I search for the biaxial strain in the (0001) plane that gives AlInAsP (P3m1) a minimum direct gap of 1.042 eV (tolerance 0.005 eV), calculating with r2SCAN in GPAW. Before these calculations I had relaxed all crystal structures with PBE. I can only run the calculations at -2.4, -1.6, -0.8 and 0 %.

First run at 0 %: 1.136 eV. Result of the first run too high, and that run used the extreme setting at its end of the range. So I can only move one way. -0.8 % gives 1.125 eV. The step went the right way but fell short. At -1.6 %, further on, I get 1.093 eV. A straight line through the last two runs reaches the target at about -2.87 %. The nearest available setting is -2.4 %, which gives 1.039 eV. The result matches the target of 1.042 eV closely enough, so I end the search.